### Exercise: finding a wanted minimum direct gap among crystals that contain silicon

We are given 10 crystals that contain silicon. We look for one whose minimum direct gap equals 8.4 eV to within 0.1 eV. Each candidate is calculated separately with HISS in the unnamed plane-wave code. The crystal structures were relaxed beforehand with HSE06. The table below gives the known mean atomic mass of every candidate.

```
candidate    structure  mean atomic mass (u)
RuSi             P2_13                  64.6
CdCuAgSiTe4        I-4                 102.8
SiO2            C222_1                  20.0
SiS2            C222_1                  30.7
SiSe2           C222_1                  62.0
Cu2SiS3         Cmc2_1                  41.9
Cd2SiSnP4          I-4                  61.9
ZnCuAgSiTe4        I-4                  96.9
Ag2SiSe3        Cmc2_1                  80.1
CuAgHgSiTe4        I-4                 113.8
```

For crystals that contain silicon, earlier results link the mean atomic mass to the minimum direct gap. A higher mean atomic mass mostly comes with a smaller minimum direct gap. The search follows this trend.

1. We start with Cu2SiS3. The calculation gives 3.3 eV.
2. The last result lies below the target. We pick SiO2, since its mean atomic mass of 20.0 u is lower. Its result is 8.4 eV.

This lies within the tolerance. The search therefore stops at this crystal.